Candidates from a set of 10 crystals of three elements are calculated in turn, with WC in SIESTA, until one has a density within 0.100 g/cm³ of 4.454 g/cm³.

For all candidates, the mean atomic mass is known in advance. The values are as follows.

\begin{tabular}{lrr}
\hline
candidate & structure & mean atomic mass (u) \\
\hline
Nb2MoO8 & Cmm2 & 37.25 \\
FeCoB2 & Pmc2\_1 & 34.10 \\
SiGe4Sn3 & Cm & 84.34 \\
MgSnO2 & R-3m & 43.75 \\
LiIn4F5 & R-3m & 56.12 \\
Si5Ge2C3 & P3m1 & 32.17 \\
YIn3N4 & Pm-3m & 61.17 \\
Zn3MoN4 & Pmc2\_1 & 43.51 \\
HfCdN2 & I4\_1/amd & 79.73 \\
NiPdGe4 & R-3m & 75.94 \\
\hline
\end{tabular}

For crystals of three elements, earlier results indicate that the density is mostly higher where the mean atomic mass is higher. This serves as a guide. YIn3N4 is calculated first and gives a density of 7.600 g/cm³. The result exceeds the target. The next candidate should have a lower mean atomic mass, and Si5Ge2C3, at 32.17 u, is chosen. It yields 3.881 g/cm³. A straight line through the two most recent points reaches the target at a mean atomic mass of roughly 36.64 u. The nearest candidate left is Nb2MoO8, at 37.25 u, and its result is 4.434 g/cm³. The result matches the target of 4.454 g/cm³ within the tolerance. This crystal is the one looked for.